The question is at which biaxial strain in the (001) plane the band gap of SrCaTiO4 (I4mm) reaches 2.060 eV, to within 0.010 eV. We answer it by calculation with PBE in VASP. We should keep in mind that runs can only be made at the following settings: -3, -2, -1 and 0 %.

We begin at 0 % and obtain 1.919 eV. The first run used a setting at one end of the available range, and its value came out too low. Only settings on one side remain, so the next run uses -1 %. It gives 1.987 eV.

Treating the last two runs as lying on a straight line, the target falls at about -2.1 %. At -2 %, the nearest available setting, we find 2.055 eV. This is within the tolerance, and the search is complete after three runs.